### Tuning the volume per atom of TaW2Mo3N6 (P3m1) through the biaxial strain in the (11-20) plane

To find the biaxial strain in the (11-20) plane at which TaW2Mo3N6 (P3m1) attains a volume per atom of 12.00 Å³, within 0.01 Å³, we performed a series of PBE calculations with CP2K. Since runs are possible only at -0.75, 0, +0.75 and +1.5 %, the answer is restricted to these values.

Starting at 0 %, we obtain 12.05 Å³. It is known that stretching a crystal usually gives it more volume. As the current result was too high, this pointed to -0.75 % as the next setting, and the run there gave 12.00 Å³. This value lies within the tolerance, so the search was complete after two runs.